Search among 10 crystals of space group I4_1md for a maximum zone-centre phonon frequency without LO shift of 610 cm⁻¹, within 20 cm⁻¹. Method: PBEsol in VASP, one candidate per run. Previously calculated volumes per atom of the candidates are as follows.

```
candidate  volume per atom (Å³)
ZrTiO4                   11.529
TaAs                     17.083
Ga2Se3                   27.507
MoAs                     15.907
PtH4                      7.737
TaN                      10.656
NbN                      10.650
BaAlGe                   27.052
TaP                      15.463
SiGeO4                    8.634
```

Among crystals of space group I4_1md, a larger volume per atom mostly goes with a lower maximum zone-centre phonon frequency without LO shift, according to earlier results. The search uses this. PtH4 is calculated first: 2288 cm⁻¹. A candidate with a larger volume per atom should bring the value down. The next one is BaAlGe, whose volume per atom is 27.052 Å³, and it gives 295 cm⁻¹. The value is too low. TaAs, with a smaller volume per atom of 17.083 Å³, comes next and gives 256 cm⁻¹. The result for TaAs moved away from the target, against the rule of thumb. Volume per atom is not all that counts. The search continues. Since the result is too low, we look for a smaller volume per atom. TaN has 10.656 Å³. Its result is 599 cm⁻¹. With a target of 610 cm⁻¹, this crystal meets the criterion, and no further crystals are needed.